Tuning the volume per atom of Zr2NbO6 (P-3m1) by biaxial strain in the (0001) plane

For Zr2NbO6 (P-3m1), the biaxial strain in the (0001) plane is varied until the volume per atom comes within 0.010 Å³ of 10.732 Å³, with each setting calculated in UPET at the PET-OMAD-S level. Runs are possible at the following settings only: 0, +1, +2 and +3 %.

Starting at 0 %, the first result is 10.572 Å³.

So far the result is too low. It is known that stretching a crystal usually gives it more volume. The search is therefore moved to +1 %, and 10.649 Å³ is obtained.

From a linear estimate based on the last two results, the target is expected near +2.1 %. The closest setting that can be used is +2 %, where 10.727 Å³ is obtained.

This result is accepted as within the tolerance, and the search is concluded.